**Biaxial strain in the (100) plane as a control on the minimum direct gap of CsPbBr2Cl (P4/mmm)**

Using WC in SIESTA 5.4.2, we look for the biaxial strain in the (100) plane that brings the minimum direct gap of CsPbBr2Cl (P4/mmm) to 1.319 eV, within 0.010 eV. The answer has to come from a fixed set of settings, because runs are possible only at -1.6, -0.8, 0, +0.8 and +1.6 %.

We begin at 0 %, which gives 1.532 eV. Too high. With only one run we lack a direction, so we calculate at +1.6 % and find 1.588 eV.

The change goes the wrong way. On the other side, at -0.8 %, we find 1.428 eV. We fit a straight line to the last two runs and read off about -2.43 %. The run at -1.6 %, nearest to that, gives 1.317 eV. We are now within the tolerance, so no further run is needed. The search takes four runs in total.